TiHClO (Pmm2): locating the biaxial strain in the (001) plane that yields a chosen density

This entry records a search for the biaxial strain in the (001) plane at which TiHClO (Pmm2) has a density of 3.459 g/cm³, to within 0.008 g/cm³. All runs use PBEsol in VASP. No settings other than -1.6, -0.8, 0, +0.8 and +1.6 % could be computed in this series.

The first run, at +1.6 %, gave 3.391 g/cm³. Since the value so far is too low and stretching a crystal usually lowers its density, the search continued with 0 %. This run gave 3.464 g/cm³. This result falls within the accepted tolerance around the target of 3.459 g/cm³. No further setting was tested. For a result of exactly 3.459 g/cm³, interpolation between the runs indicates about +0.110 %.